## Determination of the pressure at which Ca2ZrTiO6 (P4/mmm) attains a given lattice parameter c

The lattice parameter c of Ca2ZrTiO6 (P4/mmm) is to be brought to 7.955 Å, with a tolerance of 0.007 Å, by varying the pressure. All values are obtained from PBE calculations in VASP 6.6.1. Calculations can be carried out at the following settings only: 0, 3, 6 and 9 GPa.

A starting value of 8.002 Å is obtained at 0 GPa.
The next setting is fixed by the observation that pressure usually shortens the lattice parameters. As the present value is too high, the run is made at 6 GPa. It gives 7.910 Å.
From a linear estimate based on the last two results, the target should be reached near 3.1 GPa. The run is therefore made at 3 GPa, the closest setting available, and 7.954 Å is obtained.
This value is accepted, as it lies within the tolerance of the target.